Which of 13 crystals of the NiAs type has a volume per atom of 25.51 Å³, within 0.40 Å³? This is found by calculations with HSE06 in the unnamed plane-wave code, one candidate at a time.

The candidates are listed below, with their known mean atomic mass.

```
candidate  mean atomic mass (u)
CuSn                       91.1
ZrTe                      109.4
PdGe                       89.5
HfS                       105.3
TiGe                       60.2
NiS                        45.4
MoC                        54.0
BeSe                       44.0
MoAs                       85.4
AuPb                      202.1
AgSn                      113.3
TaS                       106.5
MoP                        63.5
```

The choice is guided by earlier results for crystals of the NiAs type. In these, a higher mean atomic mass mostly went with a larger volume per atom.

A first calculation is made for BeSe. It gives 14.60 Å³.

The result is too low. A higher mean atomic mass is therefore sought. AgSn is chosen (113.3 u), and it gives 23.34 Å³.

The value is too low. The next candidate, AuPb, has a higher mean atomic mass (202.1 u). For it, 25.42 Å³ is obtained.

The target of 25.51 Å³ is met by this crystal. The search stops here.